Runs with SevenNet-l3i5 in SevenNet 0.13.0 determine the strain along [0001] under uniaxial stress at which InCuO3 (R3m) has a volume per atom of 11.707 Å³, within 0.006 Å³. Only the settings -2.4, -1.6, -0.8 and 0 % are available for this search.

The search begins at 0 %, which yields 11.718 Å³.

The current value is too high. It is known that stretching a crystal usually gives it more volume. This points the search to -0.8 %, and the run there gives 11.689 Å³. The search ends without a match. The results for -0.8 % and 0 %, two adjacent settings, enclose 11.707 Å³ but both miss the tolerance. Of the two, 0 % comes closest with 11.718 Å³. Interpolating linearly between them gives an estimate of about -0.30 %.